**A target effective electron mass among crystals that contain lead**

Among 17 crystals that contain lead, we look for one with an effective electron mass of 1.372 mₑ within 0.030 mₑ, calculating the effective electron mass with mBJ in VASP for one candidate at a time. For the structures, we rely on a prior relaxation with PBE.

Previous calculations already determine the minimum direct gap for every candidate, which the table summarises.

| candidate | minimum direct gap (eV) |
|---|---|
| ZnPbTeSe (P3m1) | 2.2 |
| Hf2SiPbO8 (I-4m2) | 3.2 |
| Cu2PbO2 (I4_1/amd) | 1.0 |
| Ba2TiPbO6 (Fm-3m) | 1.8 |
| ZrAl2PbO6 (I-42m) | 3.3 |
| Si2PbN4 (I-42d) | 1.6 |
| SrZr2PbO6 (Pmm2) | 4.4 |
| Sr2SnPbO6 (I4/m) | 1.6 |
| ZnSn2PbO6 (Cm) | 3.3 |
| Li4PbSe2I2 (P4/mmm) | 1.4 |
| MgCdPb2O4 (Pm) | 3.0 |
| Zr2Pb2Se5S (Amm2) | 0.6 |
| HfAl2PbO6 (Imm2) | 4.5 |
| PbBiSbO6 (P312) | 2.1 |
| GePb2O6 (C2) | 1.4 |
| HfCd2PbO6 (I4/m) | 2.5 |
| PbSbPO6 (P312) | 4.1 |

For crystals that contain lead, earlier results link a larger minimum direct gap to a mostly larger effective electron mass, and the search relies on this link.

1. For the first candidate, Cu2PbO2, the calculation yields 0.408 mₑ.
2. The result is too low. A larger minimum direct gap points to HfAl2PbO6, with 4.5 eV, and the calculation gives 1.361 mₑ.

The result matches the target within the tolerance, which identifies this crystal as the one sought.